# Share of Al replaced by Ga required for a target transverse speed of sound in AlCdAsSe (R3m)

This memo describes a search for the share of Al replaced by Ga at which AlCdAsSe (R3m) has a transverse speed of sound of 2.37 km/s, within 0.01 km/s. Each run is a calculation with PET-OMat-S in UPET. The available settings are limited to 0, 33.3, 66.7 and 100 %, and no runs are possible between or beyond them.

At 66.7 %, the first calculation gives 2.23 km/s. That is below the target, but one point does not tell which way to go. A run at 0 % gives 2.37 km/s. This meets the tolerance, and no further runs are needed.